This brief looks among 13 crystals of space group F-43m that contain ruthenium for one with an elastic constant C11 of 142.69 GPa, with a tolerance of 5.00 GPa. Runs use PET-OMat-S in UPET, one candidate at a time.

Earlier calculations supply the following formation energies for the candidates.

<table>
<tr><th>candidate</th><th>formation energy (eV/atom)</th></tr>
<tr><td>AlAgRhRu</td><td>-0.040</td></tr>
<tr><td>CoNi2Ru</td><td>0.223</td></tr>
<tr><td>AlCoNiRu</td><td>-0.173</td></tr>
<tr><td>HfCoNiRu</td><td>-0.130</td></tr>
<tr><td>AlAgPtRu</td><td>-0.156</td></tr>
<tr><td>CoNiCuRu</td><td>0.283</td></tr>
<tr><td>NiCuRhRu</td><td>0.305</td></tr>
<tr><td>TiCoNiRu</td><td>-0.153</td></tr>
<tr><td>NiCuIrRu</td><td>0.280</td></tr>
<tr><td>NiCuRuMo</td><td>0.158</td></tr>
<tr><td>AlNiRhRu</td><td>-0.323</td></tr>
<tr><td>MnGaPtRu</td><td>-0.369</td></tr>
<tr><td>TaCoNiRu</td><td>-0.025</td></tr>
</table>

Earlier results for crystals of space group F-43m that contain ruthenium show that those with a higher formation energy mostly have a lower elastic constant C11. I use this to guide the choice.

Starting with AlAgPtRu, I obtain 203.26 GPa.

That is too high, so I turn to a crystal with a higher formation energy: CoNi2Ru, at 0.223 eV/atom. It gives 137.78 GPa.

The result is close enough to 142.69 GPa. I take this crystal as the answer.